### Screening films that contain magnesium for a chosen work function

Target: a work function of 3.49 eV (tolerance 0.06 eV) among 12 films that contain magnesium. I run PBE in VASP 6.6.1 on one candidate after another. Earlier calculations give the following mean nearest-neighbour distance for the candidates:

```
candidate          crystal structure                    film  mean nearest-neighbour distance (Å)
MgHf(11-20)                  WC type                   7.6 Å                                2.950
Mg5In(10-10)                   P-62m                   4.8 Å                                3.118
SrMg(110)                  CsCl type                  11.8 Å                                3.494
Mg3Au(0001)                 P6_3/mmc                  12.9 Å                                2.770
Li3Mg2(100)                     C2/m                  14.4 Å                                2.925
CaLaMg2(11-20)                     –  7 Å, La at the surface                                3.352
MgNi2AgGe2(100)               Pmn2_1                   4.0 Å                                2.440
MgNi2Sn(110)                 Heusler                   6.6 Å                                2.593
Li2LuMg(110)                 Heusler                   5.0 Å                                3.126
MgAlAg2(110)                 Heusler                   6.9 Å                                2.798
Li2MgAu2Sn(10-10)                  –  8 Å, Mg at the surface                                2.791
Mg5Au(10-10)                     R32                   7.7 Å                                2.795
```

My choice follows earlier results for films that contain magnesium, in which a larger mean nearest-neighbour distance mostly came with a smaller work function.

I begin with MgNi2AgGe2(100) and get 4.11 eV.

Too high. I switch to a larger mean nearest-neighbour distance, choosing Mg5Au(10-10) at 2.795 Å: 3.63 eV.

A straight line through the last two results puts the target at a mean nearest-neighbour distance of about 2.899 Å. Of the candidates left, Li3Mg2(100) is nearest (2.925 Å), and it gives 3.64 eV.

Li3Mg2(100) does not follow the guide: its result is further off. So mean nearest-neighbour distance is not the only thing that matters, and I continue. Since the value is too high, I pick MgHf(11-20), whose mean nearest-neighbour distance is larger at 2.950 Å. Result: 3.48 eV.

This is the crystal I was looking for, and the search ends after four runs.